**Band gap across crystals that contain aluminium: search for a target value**

Candidates come from a set of 12 crystals that contain aluminium, and RPBE calculations in GPAW give the band gap of each in turn until one reaches 2.093 eV, within 0.200 eV. The crystal structures come from a prior relaxation with PBE.

The following table gives the mean atomic mass of the candidates, known before the search.

```
candidate	mean atomic mass (u)
Ta3Al3N8 (R-3m)	52.56
CsAlTeSe (Fmmm)	91.62
Al5GaN6 (P3m1)	24.06
AlNi2As (Pmn2_1)	54.82
LiAlO2 (R-3m)	16.48
YAl2InO6 (R3)	35.37
Sc2AlN3 (Immm)	26.49
BaZrAl2O6 (R32)	37.85
YScAlInO6 (R3)	37.17
SrMgTaAlO6 (F-43m)	41.59
Ti2Al3Co3 (P-4m2)	44.18
Al4RhIr3 (Im-3m)	98.44
```

Among crystals that contain aluminium, a higher mean atomic mass mostly goes with a smaller band gap, according to earlier results. The search uses this to choose among the candidates. For the first candidate, Ti2Al3Co3, the calculation yields a band gap of 0.000 eV. This is too low, so the next candidate has a lower mean atomic mass: LiAlO2, at 16.48 u. It gives 6.228 eV. A linear estimate from the last two results points to a mean atomic mass near 34.87 u. The closest remaining candidate is YAl2InO6, at 35.37 u, and it yields 3.342 eV. Joining the last two results by a straight line gives a mean atomic mass of roughly 43.55 u. We take SrMgTaAlO6 (41.59 u), the nearest candidate left, and obtain 2.083 eV. This crystal is the one the search looks for, so the search ends here.